Locating the pressure at which HfPbO3 (cubic perovskite) attains a given volume per atom

We seek the pressure at which the volume per atom of HfPbO3 (cubic perovskite) equals 13.6 Å³ to within 0.1 Å³. The calculations use PBEsol as implemented in GPAW. Runs are limited to 0, 3, 6 and 12 GPa, and no intermediate settings are available.

The initial calculation at 0 GPa yields 14.0 Å³.

Physically, pressure lowers the volume per atom. As the value so far is too high, the next run was made with 6 GPa, which yields 13.6 Å³. This agrees with the target of 13.6 Å³ within the tolerance, and the search ends after two runs.